Screening films that contain aluminium by minimum direct gap

Which of 12 films that contain aluminium has a minimum direct gap of 2.0 eV, within 0.1 eV? We calculated the minimum direct gap one candidate at a time with PBE in the unnamed plane-wave code. For each candidate the mean nearest-neighbour distance is already known from earlier calculations:

| candidate | crystal structure | film | mean nearest-neighbour distance (Å) |
|---|---|---|---|
| Al2Ga3Sb5(11-20) | R3m | 4.4 Å | 2.641 |
| Al2Ga2Sb3As(11-20) | R3m | 6.5 Å | 2.606 |
| YScAlInN4(010) | Cm | 7.0 Å | 1.983 |
| Al2BiAs(11-20) | P3m1 | 12.8 Å | 2.544 |
| AlIn4Sb3N2(11-20) | R3m | 4.1 Å | 2.343 |
| Al3As2P(11-20) | P3m1 | 8.0 Å | 2.403 |
| Al5P3N2(11-20) | R3m | 3.6 Å | 2.068 |
| AlGaO3(11-20) | R-3 | 4.9 Å | 1.845 |
| Al2AsP(11-20) | R3m | 9.9 Å | 2.393 |
| AlGa2P3(010) | Imm2 | 11.7 Å | 2.361 |
| ZnAlInO4(11-20) | R3m | 6.6 Å | 1.917 |
| Al2SbP(110) | – | 8 Å, Sb at the surface | 2.413 |

Earlier results for films that contain aluminium show that those with a larger mean nearest-neighbour distance mostly have a smaller minimum direct gap, which guides the choice among these candidates.

For Al2BiAs(11-20), the first candidate, the minimum direct gap is 0.7 eV. This is too low, so we turned to a crystal with a smaller mean nearest-neighbour distance: ZnAlInO4(11-20), whose mean nearest-neighbour distance is 1.917 Å, gives 1.8 eV. The value is below the target, and the next candidate therefore has a smaller mean nearest-neighbour distance. For AlGaO3(11-20), with 1.845 Å, the result is 2.0 eV. This is within the tolerance, so the crystal sought has been found after three runs.